This report tracks a search: we vary the pressure for Zr (hcp) until its lattice parameter c reaches 5.127 Å within 0.003 Å, calculating with EAM in LAMMPS 22 Jul 2025. At present the workflow accepts just the settings 0, 2, 4 and 6 GPa.

We begin with a run at 0 GPa, which gives 5.168 Å. The current value is too high, and pressure usually shortens the lattice parameters. The next run therefore uses 4 GPa and returns 5.125 Å. This is within the tolerance, so the search ends.